**Finding the biaxial strain in the (010) plane that gives SiGe (Cm) a chosen in-plane stress**

We seek the biaxial strain in the (010) plane at which SiGe (Cm) has an in-plane stress of 1.5 GPa, to within 0.3 GPa. The answer comes from Tersoff calculations run in LAMMPS 22 Jul 2025. The accessible settings are limited to -1.6, -0.8, +0.8 and +1.6 %.

At -0.8 %, the first calculation gives -1.5 GPa.

The value so far is too low. It is known that more stretching needs more tensile stress. The next run therefore uses +1.6 %, which gives 2.8 GPa.

Fitting a straight line through the last two runs suggests about +0.87 %. At +0.8 %, the nearest available setting, the value is 1.5 GPa.

This meets the target of 1.5 GPa within the tolerance. Three runs were needed in total.